## GeC (wurtzite): finding the thickness of a hydrogen-capped film with (10-10) faces for a given ionisation energy

The ionisation energy of GeC (wurtzite) is to be brought to 4.33 eV, within 0.01 eV, by choosing the thickness of a hydrogen-capped film with (10-10) faces. Each run is a PBEsol calculation in Quantum ESPRESSO. The available settings are 5.6, 8.4, 11.2 and 14 Å. Runs cannot be performed anywhere else.

The first run, at 8.4 Å, gives 4.44 eV.
Too high, but the direction cannot be judged from one point. A second run at 5.6 Å gives 4.58 eV.
Since the last step went the wrong way, 11.2 Å, on the opposite side, is tried next, giving 4.37 eV.
Continuing in the same direction, at 14 Å the result is 4.34 eV.
This falls within the tolerance, which ends the search.